Which of these 11 films that contain phosphorus has an ionisation energy of 5.54 eV, within 0.02 eV? I calculate the ionisation energy one candidate at a time, with LDA in VASP 6.6.1. I relaxed all crystal structures with PBE before these calculations. I start from the band gaps calculated earlier for each candidate.

```
candidate,crystal structure,film,band gap (eV)
B2PN(11-20),R3m,8.7 Å,0.17
AlGa4P5(100),I-4m2,7.8 Å,1.19
GaP(110),zinc blende,7.8 Å,1.17
Al2InP3(11-20),P3m1,8.0 Å,1.37
B7As2P5(110),–,"11 Å, As at the surface",0.25
Al2AsP(11-20),R3m,9.9 Å,0.84
Pb2PF(11-20),R-3m,8.3 Å,0.32
BP(10-10),wurtzite,11.1 Å,0.51
InP(110),zinc blende,8.4 Å,1.09
B7P5N2(110),–,"11 Å, N at the surface",0.32
AlGa2In2P5(11-20),R3m,8.0 Å,1.29
```

Earlier results for films that contain phosphorus show that those with a larger band gap mostly have a higher ionisation energy. I use this to choose candidates. Pb2PF(11-20) comes first. It gives 4.29 eV. Too low a result was obtained, and the next candidate, Al2InP3(11-20), was picked for its larger band gap of 1.37 eV. Its result is 5.77 eV. The last two results, joined by a straight line, point to a band gap of about 1.21 eV. I pick AlGa4P5(100), at 1.19 eV, and get 5.62 eV. A linear estimate gives a band gap of about 1.09 eV. Among the remaining candidates, InP(110) is closest with 1.09 eV. It gives 5.42 eV. Linear estimate: the target lies near a band gap of 1.15 eV. The closest remaining candidate is GaP(110) (1.17 eV), which gives 5.55 eV. That matches 5.54 eV, so the search ends here.